Among 11 crystals that contain tin, one with a minimum direct gap of 4.8 eV, within 0.2 eV, is sought. Calculations with HSEsol in VASP 6.6.1 are run one candidate at a time. These calculations start from structures relaxed with a different method, PBE.

The candidates and their known mean atomic masses are listed below.

| candidate | structure | mean atomic mass (u) |
|---|---|---|
| Sr2TiSnO6 | Fm-3m | 43.78 |
| Ge2SnTeSe2 | P3m1 | 91.59 |
| Si2SnO6 | C2 | 30.10 |
| SrSnO3 | I4/mcm | 50.87 |
| Si5Ge6Sn | P-4m2 | 57.91 |
| SnPbP2 | R3m | 96.96 |
| GeSnO4 | Cmmm | 42.56 |
| MgSnN2 | R3m | 42.76 |
| CaSnF4 | P2_1 | 39.13 |
| SiSn | wurtzite | 73.40 |
| Ba2TiSnO6 | Fm-3m | 53.72 |

Earlier results for crystals that contain tin show a trend. Those with a higher mean atomic mass mostly have a smaller minimum direct gap. We use this to guide the choice.

Ba2TiSnO6 is the first candidate. It gives 4.3 eV.

Too low. A crystal with a lower mean atomic mass is next. SrSnO3 has 50.87 u and gives 3.0 eV.

For SrSnO3, the value moved away from the target. The rule of thumb fails here, and the mean atomic mass alone does not decide the result. The search continues. Since the value is too low, we move to a lower mean atomic mass. The candidate is Si2SnO6 (30.10 u), which gives 5.2 eV.

A straight line through the last two points suggests a mean atomic mass of about 33.88 u. The candidate left that comes nearest is CaSnF4, with 39.13 u. It gives 4.9 eV.

This matches the target of 4.8 eV. The search stops with this crystal.